**Adjusting the biaxial strain in the (100) plane to set the density of HfTi2NbO8 (Cm)**

For HfTi2NbO8 (Cm), the question is which biaxial strain in the (100) plane brings the density to 5.277 g/cm³, within 0.007 g/cm³. Runs with PBEsol in the unnamed code settle it. We are restricted to the settings -1.6, -0.8, 0, +0.8 and +1.6 %, since these are the only ones for which calculations can be run.

We begin at 0 % and obtain 5.317 g/cm³. The value so far is too high. Since stretching a crystal usually lowers its density, the next setting lies on the side that corrects this, and it is +0.8 %. It gives 5.281 g/cm³. This lies within the tolerance of the target, so the search ends after two runs.